WMoSe4 (Pmmn): finding the number of layers that gives the wanted minimum direct gap

At what number of layers does the minimum direct gap of WMoSe4 (Pmmn) reach 1.610 eV, within 0.020 eV? We answer this with HSE06@PBE calculations in GPAW. We did not relax the structures with the same method. That step was done with PBE+D3(BJ). Keep the available settings in mind. They are 1, 2, 3 and 5 layers, and nothing in between.

The first try is at 2 layers, and it gives 1.804 eV. We are above the target, but one run gives no direction. The second run, at 1 layer, gives 2.061 eV.

The value moved away from the target. We turn around and try 3 layers. It gives 1.690 eV. That step went the right way, but not far enough. The next run is at 5 layers, further on. It gives 1.600 eV. The search ends here, after four runs, since this result meets the target within the tolerance.